The question is at which shear strain between [001] and [110] the minimum direct gap of SrS (rock salt) reaches 2.87 eV, within 0.01 eV. I answered it with PBE+D3 calculations in VASP 6.6.1. The settings available are 0, +1.5, +3 and +4.5 %. No other values can be run.

The first run, at 0 %, gives 2.93 eV.

Too high on the first try, and that try was already at one end of the range. So the remaining candidates all lie on one side, and the next run uses +1.5 %, giving 2.90 eV.

Fitting a straight line to the last two runs suggests +3.0 %. The closest setting on offer is +3 %, and the result is 2.87 eV.

That is within the tolerance, so the search stops here.